**Which of the crystals that contain aluminium has the wanted formation energy**

The target is a formation energy of -0.638 eV/atom, within 0.100 eV/atom, and the candidates are 14 crystals that contain aluminium. Calculations with PBEsol in GPAW 26.7.0 are run for one of them at a time.

For each candidate the volume per atom is known from earlier calculations, and the values are as follows.

| candidate | structure | volume per atom (Å³) |
|---|---|---|
| MnAl2Fe | P4/mmm | 12.126 |
| Ta5AlC6 | P-3m1 | 10.782 |
| LaYAl2O6 | Fm-3m | 10.417 |
| AlWN2 | P-3m1 | 9.190 |
| TaAlRu2 | Heusler | 14.386 |
| Al5RhW2 | P4/mmm | 14.811 |
| AlH2F | P4/mmm | 10.562 |
| NbAl6W | P4/mmm | 15.295 |
| Al2Cu2Au3Sn2 | P3m1 | 18.244 |
| LiAlGe | half-Heusler | 17.844 |
| YAlO3 | P3m1 | 11.812 |
| Al2PtIr | Heusler | 13.946 |
| Al2O3 | R-3 | 9.094 |
| AlIn3As4 | P-43m | 26.632 |

Among crystals that contain aluminium, a larger volume per atom has mostly gone with a higher formation energy in earlier results. We use this to decide which candidate to try.

1. The search begins with LiAlGe, whose formation energy turns out to be -0.287 eV/atom.
2. The result exceeds the target. Next comes NbAl6W, with a smaller volume per atom of 15.295 Å³, and it gives -0.264 eV/atom.
3. With NbAl6W, the value went the wrong way despite the rule of thumb. Evidently the volume per atom is not the only factor, and the search goes on. Since the value is too high, we pick a candidate with a smaller volume per atom. That is Al2PtIr, at 13.946 Å³, which yields -0.849 eV/atom.
4. A straight line through the last two results puts the target at a volume per atom of about 14.433 Å³. Of the remaining candidates, TaAlRu2 comes nearest (14.386 Å³), and it gives -0.700 eV/atom.

With this crystal the target of -0.638 eV/atom is met, and the search ends after four runs.